# Finding a chosen band gap among crystals that contain germanium

Using VASP 6.6.1 with MS1, candidates among 14 crystals that contain germanium are calculated one by one until one has a band gap of 3.33 eV, within 0.20 eV.

Earlier calculations give the volume per atom of each candidate:

| candidate | structure | volume per atom (Å³) |
|---|---|---|
| Hf3GeO8 | Pmmm | 11.8 |
| TaGe | rock salt | 17.5 |
| Sc2Ge2O7 | C2/m | 12.7 |
| GeO2 | Pa-3 | 8.7 |
| GeSn | P-6m2 | 29.2 |
| GePbAs2 | I-42d | 26.3 |
| MgGeN2 | I-42d | 11.7 |
| Ge2N2O | Cmc2_1 | 13.7 |
| Ca3GeO | Pm-3m | 21.6 |
| Zr2HfGeS8 | C222 | 24.5 |
| Si3Ge3N8 | Cc | 11.4 |
| BeGeN2 | I-42d | 9.2 |
| Ca6SiGeO2 | P4/mmm | 21.4 |
| Cd2SiGeP4 | I-4 | 22.0 |

Choice of candidate uses a trend from earlier results: among crystals that contain germanium, those with a larger volume per atom mostly have a smaller band gap.

For Zr2HfGeS8, taken first, the band gap is 0.95 eV. To bring the value up, Ge2N2O is chosen (volume per atom 13.7 Å³, smaller). Result: 3.33 eV. Close enough to 3.33 eV, so this crystal is the answer. Stopped after two runs.